Finding the pressure that gives ScGaS3 (P3m1) a target lattice parameter a

A lattice parameter a of 3.6624 Å, within 0.0010 Å, is targeted for ScGaS3 (P3m1) by varying the pressure. All runs were made in VASP with PBE+D3(BJ). Apart from 0, 0.5, 1 and 1.5 GPa, no settings are accessible to the runs.

Starting at 0 GPa, the result is 3.6881 Å. The value so far is too high. Since pressure usually shortens the lattice parameters, the next run uses 1 GPa, which gives 3.6708 Å. From a straight line through the two most recent results, the target should be met near 1.49 GPa. The run was made at 1.5 GPa, the nearest possible setting, giving 3.6626 Å. With this, the tolerance is satisfied and the search was stopped.